Question: at which biaxial strain in the (001) plane does the in-plane stress of Mn2ZnO4 (Imma) reach -0.859 GPa, within 0.200 GPa? Calculations with PBE in GPAW answer it. The accessible settings are limited to -1, -0.5, +0.5 and +1 %.

At -1 % the first run gives -1.877 GPa. So far the value is too low, and more stretching needs more tensile stress. Hence the next run uses +0.5 %. Result: 0.910 GPa. The last two runs give a linear estimate of about -0.45 %. At -0.5 %, the nearest available setting, the result is -0.919 GPa. The result is close enough to -0.859 GPa, and the search is complete after three runs.